## Screening crystals that contain magnesium for a required volume per atom

Using vdW-DF-C09 in SIESTA, we calculate the volume per atom of 9 crystals that contain magnesium one by one until we find a value within 0.500 Å³ of 17.793 Å³. We already have the mean atomic mass for all candidates, as listed here.

```
candidate,mean atomic mass (u)
MgCl2 (CdI2 type),31.7
CsKMgSe2 (P-4m2),70.9
MgSnO2 (Imma),43.8
MgHgO2 (R-3m),64.2
MgZn5Te3S3 (P31m),69.2
MgTa3 (Pm-3n),141.8
MgS (NiAs type),28.2
Mg2SnO4 (spinel),33.0
Mg3VO4 (Pm-3m),23.5
```

For crystals that contain magnesium, previous results indicate that the volume per atom mostly rises with the mean atomic mass: a higher mean atomic mass tends to mean a larger volume per atom. The choice of candidate follows this trend.

We start with Mg2SnO4. It gives 11.576 Å³. Too low. We move to a crystal with a higher mean atomic mass, namely MgHgO2 (64.2 u), which gives 13.425 Å³. A straight line through the last two results suggests a mean atomic mass near 137.9 u. MgTa3, at 141.8 u, is the nearest remaining candidate and yields 17.954 Å³. This is close enough to the target, and the search among the candidates ends here after three runs.